Goal: find the biaxial strain in the (0001) plane that gives Cs2Al2SO3 (R-3m) a volume per atom of 21.40 Å³, to within 0.03 Å³. Each run is a PBE calculation in VASP. The available settings are -0.75, 0, +0.75 and +1.5 %. No other settings can be run.

We start at 0 %. The result is 20.95 Å³. So far the result is too low. We know that stretching a crystal usually gives it more volume. This points to +1.5 %, which gives 21.41 Å³. That matches 21.40 Å³ within the tolerance, and the search is done.